We want to know at which biaxial strain in the (001) plane the mean nearest-neighbour distance of IrRuSiGe (P4mm) reaches 2.537 Å, within 0.001 Å. We answer this with PBEsol calculations in the unnamed plane-wave code. Runs are available at -1, -0.5, 0, +0.5 and +1 % and at no other settings.

At +1 %, the starting point, the calculation yields 2.545 Å.
The value obtained so far is too high. Since stretching a crystal usually moves its atoms apart, the next run uses 0 %, which gives 2.537 Å.
With this result inside the tolerance, we stop after two runs.